This entry records a search for the pressure at which FeNi (P4/mmm) attains a lattice parameter a of 2.4594 Å to within 0.0010 Å, using PBEsol in VASP. For this question the available runs cover 0, 1.5, 3 and 6 GPa only.

The first run, at 6 GPa, gives 2.4405 Å.

So far the result is too low. It is known that pressure usually shortens the lattice parameters, so 1.5 GPa is the natural next step, and it gives 2.4594 Å.

This meets the target of 2.4594 Å within the tolerance, and the search is complete.